## Crystals of two elements: a search by band gap

Among 9 crystals of two elements, we want one whose band gap comes to 2.79 eV, within 0.10 eV. The calculations use GLLB-SC in GPAW 26.7.0, one candidate at a time. The crystal structures themselves come from an earlier relaxation with PBEsol, a separate method. The mean atomic mass is already known for every candidate. Here it is:

| candidate | structure | mean atomic mass (u) |
|---|---|---|
| TiO2 | P2_1/c | 26.62 |
| ZnTe | P6_3mc | 96.49 |
| Ga2O3 | Ia-3 | 37.49 |
| OsSb2 | Pnnm | 144.58 |
| Al2Se3 | R3 | 58.18 |
| MgS | wurtzite | 28.18 |
| In2O3 | C2/m | 55.53 |
| KS | P-62m | 35.58 |
| Li3Sb | Fm-3m | 35.65 |

To choose well, we use what earlier results show for crystals of two elements, namely that a higher mean atomic mass mostly comes with a smaller band gap.

We begin with TiO2, and the result is 4.21 eV. We are above the target, which points to a higher mean atomic mass. The next candidate is Al2Se3, with a mean atomic mass of 58.18 u, and it gives 2.81 eV. We have found our crystal, so the search is finished.